Selection among crystals that contain niobium by maximum zone-centre phonon frequency without LO shift

Which of 10 crystals that contain niobium has a maximum zone-centre phonon frequency without LO shift of 314.5 cm⁻¹, within 20.0 cm⁻¹, is determined by calculating the maximum zone-centre phonon frequency without LO shift of one candidate at a time with PET-OMAD-S in UPET 0.3.1. The table below lists the volume per atom of each candidate, taken from earlier calculations.

```
candidate,structure,volume per atom (Å³)
NbV3C4,Pm-3m,9.400
TaNbAl2,I4/mmm,16.370
TaNbC2,P-4m2,13.812
TiNbAl12W2,Pmmm,15.178
Nb2MoSi4Ge2,Cm,14.552
ZrTa2Nb2N5,I4/mmm,10.745
Nb2Mo,Fmmm,16.730
Ta2Nb2CN,P3m1,13.467
Ta2NbRu3,P4/mmm,15.565
Ti2NbAl5,P4/mmm,15.753
```

The selection relies on a trend seen in earlier results for crystals that contain niobium: a larger volume per atom mostly accompanies a lower maximum zone-centre phonon frequency without LO shift.

The search begins with ZrTa2Nb2N5, which gives 627.7 cm⁻¹. The result is too high. The next candidate therefore has a larger volume per atom: Nb2MoSi4Ge2, at 14.552 Å³, which gives 346.5 cm⁻¹. Joining the two latest results by a straight line gives a volume per atom of roughly 14.985 Å³ for the target. Among those left, TiNbAl12W2, with 15.178 Å³, lies nearest. Its result is 373.1 cm⁻¹. Contrary to expectation from the volume per atom, the result for TiNbAl12W2 is further from the target. The search proceeds with the remaining candidates. With the value too high, the next choice is Ti2NbAl5, whose volume per atom of 15.753 Å³ is larger. The calculation gives 326.7 cm⁻¹. This meets the target within the tolerance, and the crystal sought is thus identified.